Identification of a crystal with a target longitudinal speed of sound among crystals that contain hafnium

Calculations with PET-OMat-S in UPET 0.3.1 are used to search 11 crystals that contain hafnium for one with a longitudinal speed of sound of 5.33 km/s, within 0.10 km/s. Only one candidate is calculated at a time. Earlier calculations provide the volume per atom for every candidate, as given in the following table.

```json
[
  {"candidate": "ZrHfNi6 (P-6m2)", "volume per atom (Å³)": 13.0},
  {"candidate": "HfTiPb2N4 (Cm)", "volume per atom (Å³)": 17.2},
  {"candidate": "Hf3N4 (Fd-3m)", "volume per atom (Å³)": 13.3},
  {"candidate": "Hf6FeTeS (P-6)", "volume per atom (Å³)": 19.3},
  {"candidate": "Hf2VO6 (P-3m1)", "volume per atom (Å³)": 10.4},
  {"candidate": "Zr2HfN3 (P-3m1)", "volume per atom (Å³)": 12.0},
  {"candidate": "Hf3Co3Si2Ge (P-6)", "volume per atom (Å³)": 14.7},
  {"candidate": "BaHfMn2O6 (R3)", "volume per atom (Å³)": 13.0},
  {"candidate": "HfV2WN4 (P3m1)", "volume per atom (Å³)": 9.9},
  {"candidate": "HfTiSi3Ge (C2)", "volume per atom (Å³)": 15.7},
  {"candidate": "HfPdRuSi2 (I-4m2)", "volume per atom (Å³)": 15.6}
]
```

Earlier results for crystals that contain hafnium show a tendency for a larger volume per atom to go with a lower longitudinal speed of sound, and this tendency guides the search.

The first candidate chosen is Hf3N4. Its longitudinal speed of sound is calculated as 5.46 km/s. The value lies above the target. A candidate with a larger volume per atom is therefore needed, and Hf3Co3Si2Ge, with 14.7 Å³, is calculated, giving 5.24 km/s. The search is concluded here, as this crystal gives the required value.